**Electron affinity among films that contain calcium**

We seek, among 13 films that contain calcium, a crystal whose electron affinity is 1.29 eV to within 0.10 eV. Each candidate is calculated in turn using PBE in VASP 6.6.1. All structures had been relaxed with PBEsol before these calculations were made. The table lists the band gap of every candidate, taken from earlier calculations.

| candidate | crystal structure | film | band gap (eV) |
|---|---|---|---|
| CaCd2As2(11-20) | P-3m1 | 8.7 Å | 0.5 |
| CaF2(010) | Pnma | 5.3 Å | 6.9 |
| Ca2NCl(11-20) | R-3m | 10.9 Å | 1.3 |
| CaCdAsBr(11-20) | P-6m2 | 9.6 Å | 1.5 |
| CaMgTe2(110) | – | 9 Å, Mg at the surface | 0.9 |
| CaAl2Si2(11-20) | – | 8 Å, Ca at the surface | 0.4 |
| Ca2IN(11-20) | R-3m | 7.5 Å | 1.3 |
| CaC2(010) | C2/c | 8.2 Å | 2.0 |
| Ca2ZrGeB2P2(100) | – | 8 Å, Zr at the surface | 0.3 |
| Ba3Ca2S5(110) | – | 11 Å, Ca at the surface | 1.4 |
| CaScTlN2(11-20) | R3m | 3.4 Å | 1.0 |
| CaHF(110) | half-Heusler | 9.5 Å | 3.8 |
| Ca3In2As4(001) | Pnnm | 8.7 Å | 0.4 |

For films that contain calcium, earlier results indicate that the electron affinity is mostly smaller where the band gap is larger. The choice of candidates follows this trend.

1. A first calculation, for Ca3In2As4(001), yields an electron affinity of 3.60 eV.
2. The result exceeds the target. We therefore choose CaHF(110), whose band gap is larger (3.8 eV), and obtain 0.97 eV.
3. The result falls short of the target. We therefore choose CaC2(010), whose band gap is smaller (2.0 eV), and obtain 3.29 eV.

The search for a crystal with 1.29 eV ends without a match. The rule and the results so far place the required band gap between 2.0 eV and 3.8 eV. No untried candidate has band gap in this range. The closest of the computed values was that of CaHF(110), namely 0.97 eV.